This memo tracks a search over 12 crystals of space group Pm-3m. Target Young's modulus: 206 GPa, within 10 GPa. Runs use MACE-MPA-0 in MACE, one crystal at a time. The candidates and their volume per atom, as found in earlier calculations, are as follows.

| candidate | volume per atom (Å³) |
|---|---|
| Mn3InC | 12.68 |
| Ti3AlSi | 19.03 |
| Cd3PbS4 | 22.33 |
| La3AlN | 25.90 |
| HfIn3N4 | 12.91 |
| ZnFe3N | 10.73 |
| SnPb3O | 26.09 |
| Y3InN | 22.63 |
| YB6 | 9.95 |
| SnPb3Te4 | 34.75 |
| ZrTi3N4 | 10.40 |
| ZrHf3N4 | 11.79 |

The choice follows a trend seen in earlier results. For crystals of space group Pm-3m, those with a larger volume per atom mostly have a lower Young's modulus. Start: ZrHf3N4, with a Young's modulus of 327 GPa. Too high. We choose Cd3PbS4, with a larger volume per atom of 22.33 Å³. It gives 75 GPa. By a straight line through the last two results, the target lies near 16.85 Å³ in volume per atom. Ti3AlSi is closest at 19.03 Å³. It gives 120 GPa. A linear estimate puts the target at about 12.72 Å³ in volume per atom. The nearest candidate left is Mn3InC, with 12.68 Å³. Result: 204 GPa. This is the crystal in question, and the search is done.